# Matching a required volume per atom of GaIn3Se4 (P3m1) through the strain along [1-100] under uniaxial stress

Using PET-MAD-S 1.6+D3(BJ) in UPET, we searched for the strain along [1-100] under uniaxial stress at which the volume per atom of GaIn3Se4 (P3m1) came to 28.050 Å³, within 0.020 Å³. For this question, the available settings were -0.75, 0, +0.75 and +1.5 %, and each run used one of these values.

At +1.5 %, the first calculation gave 28.371 Å³. At this point the value was too high. From physics, stretching a crystal usually gives it more volume. Following this, 0 % was run next and gave 28.159 Å³. A straight line through the last two runs reached the target at about −0.77 %. The nearest available setting was −0.75 %, which gave 28.037 Å³. This result was close enough to the target of 28.050 Å³, and the search was stopped after three runs.

The following table summarises the runs described above in the order in which they were performed.

| strain (%) | volume per atom (Å³) |
|---|---|
| 1.5 | 28.371 |
| 0 | 28.159 |
| −0.75 | 28.037 |